Which of these 12 crystals of space group Cm that contain oxygen reaches a longitudinal speed of sound of 7.94 km/s within 0.10 km/s? Running them in turn with MACE-MPA-0+D3(BJ) in MACE 0.3.16. Each candidate already has a calculated volume per atom. The values are below.

| candidate | volume per atom (Å³) |
|---|---|
| Ba2Zr3HfSn2O12 | 14.97 |
| Ba2SrTi3O9 | 12.75 |
| Li3TaNb2O9 | 12.68 |
| Al2SiGeO7 | 10.59 |
| HfIn4Si2GeO14 | 13.18 |
| TaNb3N4O4 | 13.86 |
| Ba2CuAgO3 | 22.20 |
| GdGa3O6 | 12.30 |
| Li4Nb4SO7 | 10.55 |
| Hf2TiVO8 | 13.37 |
| ScAlO3 | 10.53 |
| Sc2SiSnO7 | 13.00 |

Earlier results on crystals of space group Cm that contain oxygen: as the volume per atom rises, the longitudinal speed of sound mostly falls. A larger volume per atom usually means a lower longitudinal speed of sound. This guides which candidate to try.

Run 1 is Ba2SrTi3O9. Its longitudinal speed of sound comes out at 6.21 km/s.

Too low a result points to a smaller volume per atom, and Li4Nb4SO7, at 10.55 Å³, is calculated next, yielding 6.91 km/s.

This is below the target, so a crystal with a smaller volume per atom is next: ScAlO3, with 10.53 Å³. It gives 7.94 km/s.

This is the crystal we were looking for. The search ends.